## Screening of crystals of space group Cm by band gap

Among 10 crystals of space group Cm, a crystal with a band gap of 0.87 eV, to within 0.20 eV, was sought. Candidates were calculated one after another with HSE03, using VASP. The calculations used structures that had previously been relaxed with r2SCAN. For all candidates, the mean atomic mass was available beforehand. The values are listed below.

```
candidate      mean atomic mass (u)
Al3BN4                           18
Al2GaInSb2P2                     68
GaAlN2                           31
AlGa2InSb4                       96
AlGa2InP4                        51
GeSnSb2Te5                      119
AlGa2InAs4                       73
YSc4AlN6                         32
Sc2SiGeO7                        28
Mg2Ge2Te3SeS2                    72
```

Earlier work on crystals of space group Cm had shown a general tendency for a higher mean atomic mass to accompany a smaller band gap, and the search followed this tendency. The first candidate was AlGa2InSb4, whose band gap came out as 0.33 eV. To raise the result, a candidate with a lower mean atomic mass was selected, namely AlGa2InAs4 (73 u). It gave 0.85 eV. This result identified the crystal that had been sought, after two runs.